## Search among films with (10-10) faces for a specified surface energy

The aim of this search is to identify, among 14 films with (10-10) faces, one whose surface energy equals 0.51 J/m² to within 0.10 J/m². Each candidate was calculated individually with the unnamed code at the PBE level.

Earlier calculations provide the mean nearest-neighbour distance for every candidate. These values are collected in the following table.

```
candidate          crystal structure    film  mean nearest-neighbour distance (Å)
LiZrTa(10-10)               P6_3/mmc  12.4 Å                               2.7141
In6Sb3AsP2(10-10)               P31m   6.7 Å                               2.6504
NiMoP2(10-10)               P6_3/mmc  11.6 Å                               2.3194
Ta2NbO6(10-10)                 P-3m1  12.6 Å                               1.9810
FePd(10-10)                     R-3m   4.7 Å                               2.4933
AlW2N(10-10)                P6_3/mmc   9.8 Å                               2.2435
Ta2NbC3(10-10)                 P-3m1   5.5 Å                               2.0474
CdPbTe2(10-10)                  R-3m   5.2 Å                               2.9057
FePt(10-10)                     R-3m   4.7 Å                               2.5193
ZrTi2C3(10-10)                 P-3m1  11.0 Å                               2.1093
NiCu3Pt2(10-10)                P-3m1   9.3 Å                               2.5318
In6SbAs2P3(10-10)               P31m  19.5 Å                               2.6112
Cs2BrCl(10-10)                  R-3m   7.4 Å                               3.4045
SiGe2Pb3C6(10-10)               P31m   5.2 Å                               1.8851
```

Previous results for films with (10-10) faces show a general tendency for the surface energy to be lower when the mean nearest-neighbour distance is larger, and candidates were chosen with this in mind. Starting with AlW2N(10-10), the calculated surface energy is 2.07 J/m². Since the result is too high, a candidate with a larger mean nearest-neighbour distance was selected, namely LiZrTa(10-10) (2.7141 Å), which gives 1.31 J/m². Being above the target, this result points to a larger mean nearest-neighbour distance. CdPbTe2(10-10), with 2.9057 Å, was therefore calculated next and gives 0.20 J/m². After three runs, the search was stopped without a match. On the basis of the results obtained and the rule used to guide the search, the crystal sought should have a mean nearest-neighbour distance between 2.7141 Å and 2.9057 Å, but none of the untried candidates falls within this range. The closest value found was that of CdPbTe2(10-10), at 0.20 J/m².